To find the biaxial strain in the (001) plane at which LaInO3 (Pnma) has a band gap of 2.801 eV, within 0.010 eV, a series of PBE calculations was run in Quantum ESPRESSO. Runs can be performed at -1, 0, +1 and +2 %, and at no settings in between.

The search begins at 0 %, with a result of 2.731 eV. The first value lies below the target, but with only one point the direction is unclear. A second run at +1 % gives 2.657 eV. A linear estimate from the last two results places the target near -0.9 %, so the next run is at -1 %, the closest available setting. It yields 2.798 eV. This meets the target of 2.801 eV within the tolerance, so the search stops after three runs.